This page tracks a search for the pressure that brings the minimum direct gap of BP (zinc blende) to 3.43 eV within 0.01 eV, with each run done in FLEUR MaX-R8.1 at the PBEsol level. Runs are only possible at the following settings: 0, 5, 10 and 20 GPa.

A first run at 0 GPa comes out at 3.38 eV. Since the extreme setting we began with gave a value that was too low, the search could only proceed in one direction. Running 10 GPa next gave 3.47 eV.

The linear estimate from the last two runs is about 5.6 GPa. The closest setting we can use is 5 GPa, which yields 3.43 eV. That is close enough to the target of 3.43 eV, and no further runs are needed.